The task is to find, among 9 crystals of space group Cm, one with a formation energy of -1.0050 eV/atom (within 0.0600 eV/atom). Candidates are calculated one by one using PW91 in SIESTA. We have the volume per atom for all candidates from earlier calculations. They are listed here.

| candidate | volume per atom (Å³) |
|---|---|
| Rb2K2Se3S3 | 32.1 |
| BaMoAsPO8 | 15.0 |
| ScAl3O6 | 10.6 |
| Zr3Hf2TiN4 | 14.0 |
| In4As3P | 29.0 |
| ScGa3O6 | 11.6 |
| ScIn3O6 | 13.5 |
| AlGaO3 | 10.3 |
| ScAlIn2O6 | 12.3 |

The choice is guided by earlier results for crystals of space group Cm. There, crystals with a larger volume per atom mostly had a higher formation energy.

We start with AlGaO3 and get -2.4382 eV/atom. That is too low, so next is a crystal with a larger volume per atom. This is In4As3P, at 29.0 Å³, and it gives -0.2463 eV/atom. That is too high, so next is a crystal with a smaller volume per atom. This is BaMoAsPO8, at 15.0 Å³, and it gives -2.0015 eV/atom. The search stops here without a match. Going by the results so far and the rule behind the search, the crystal we want should have a volume per atom between 15.0 Å³ and 29.0 Å³, but none of the untried candidates falls in that range. The closest result was for In4As3P, at -0.2463 eV/atom.